The aim is to identify, from 9 crystals with the cubic perovskite structure that contain oxygen, a crystal whose net spin moment per atom equals 1.41 μB with a tolerance of 0.03 μB. Candidates are calculated one after another with PBE in VASP 6.6.1.

Previously computed values of the mean nearest-neighbour distance are collected for all candidates in the following table.

\begin{tabular}{lr}
\hline
candidate & mean nearest-neighbour distance (Å) \\
\hline
InFeO3 & 2.0558 \\
GaFeO3 & 2.0229 \\
BiFeO3 & 2.0887 \\
TiBiO3 & 2.1476 \\
LaMnO3 & 2.1118 \\
BaVO3 & 2.1394 \\
GdAlO3 & 2.0233 \\
VPbO3 & 2.1117 \\
RuPbO3 & 2.1579 \\
\hline
\end{tabular}

The choice of candidates is guided by the observation, from earlier results for crystals with the cubic perovskite structure that contain oxygen, that a larger mean nearest-neighbour distance tends to coincide with a smaller net spin moment per atom.

The first candidate, TiBiO3, gives a net spin moment per atom of 0.03 μB.

As this falls short of the target, a crystal with a smaller mean nearest-neighbour distance is chosen next: GdAlO3, with 2.0233 Å, which gives 1.40 μB.

The result for GdAlO3, 1.40 μB, meets the target, completing the search after two runs.